The question here is which of 9 films that contain tellurium has an electron affinity of 4.442 eV, within 0.030 eV. The electron affinity is calculated one candidate at a time with LDA in VASP. The geometries were taken from an earlier relaxation with PBEsol. Previous calculations have established the band gap of each candidate. These values are collected here.

| candidate | crystal structure | film | band gap (eV) |
|---|---|---|---|
| MgZnTe2(110) | – | 11 Å, Te at the surface | 2.00 |
| BiSbTe2Se(010) | Cm | 8.5 Å | 0.39 |
| TaAlTeO3(001) | – | 10 Å, Te at the surface | 0.18 |
| CdSnTeSe(11-20) | R3m | 4.3 Å | 1.34 |
| Sb4Te3Se3(010) | C2/m | 8.3 Å | 0.82 |
| Na2CdSnTe4(100) | I-42m | 12.3 Å | 0.74 |
| Ge2SnTe2Se(010) | Cm | 8.3 Å | 0.28 |
| Pb5TeSe2S2(100) | I4mm | 8.6 Å | 0.69 |
| HfGeTe4(110) | Cmc2_1 | 7.7 Å | 0.60 |

In earlier results for films that contain tellurium, crystals with a larger band gap were mostly found to have a smaller electron affinity. This is taken into account when selecting the next candidate. Starting with Pb5TeSe2S2(100), we obtain an electron affinity of 4.034 eV. That is below the target, so we choose TaAlTeO3(001), whose band gap of 0.18 eV is smaller. It gives 4.575 eV. From a linear estimate through the last two results, the target lies near a band gap of 0.31 eV. The closest remaining candidate is Ge2SnTe2Se(010), at 0.28 eV, which gives 4.446 eV. The search is complete after three runs, with this crystal as the result.